Sequential SevenNet-l3i5 calculations in SevenNet are used to identify, among 15 crystals of three elements, a crystal with a Young's modulus of 144.03 GPa within 7.00 GPa.

Earlier calculations give the mean nearest-neighbour distance of each candidate:

```
candidate                  mean nearest-neighbour distance (Å)
Ti3MoSi4 (Pm)                                            2.482
AlGaO3 (cubic perovskite)                                1.984
Nb6InSn (P-4m2)                                          2.732
NiPtSi (P6_3/mmc)                                        2.403
CaIrS3 (Cmcm)                                            2.481
Ni3RuSi4 (Pm)                                            2.320
AlAgTe2 (R-3m)                                           2.897
TiGeC2 (P3m1)                                            2.008
NbCoSi (half-Heusler)                                    2.453
AlGa2P3 (P3m1)                                           2.375
Zr2CO (R-3m)                                             2.318
CoCu2Ag (R3m)                                            2.565
SiSnC2 (R3m)                                             1.967
InCdAg2 (Pmm2)                                           2.966
LiOsO3 (R-3c)                                            1.934
```

Previous results for crystals of three elements establish a tendency for the Young's modulus to be lower where the mean nearest-neighbour distance is larger. The search makes use of this.

Starting with Zr2CO, the Young's modulus is 208.56 GPa.

This is above the target, so the next candidate has a larger mean nearest-neighbour distance: Nb6InSn, with a mean nearest-neighbour distance of 2.732 Å. It gives 112.89 GPa.

Assuming a straight line through the last two results, the target lies at a mean nearest-neighbour distance of about 2.597 Å. CoCu2Ag (2.565 Å) is closest and yields 114.38 GPa.

The last value lies below the target. Moving to a smaller mean nearest-neighbour distance, NiPtSi (2.403 Å) is calculated, and 143.75 GPa is obtained.

The crystal therefore matches the target of 144.03 GPa within tolerance, after four runs.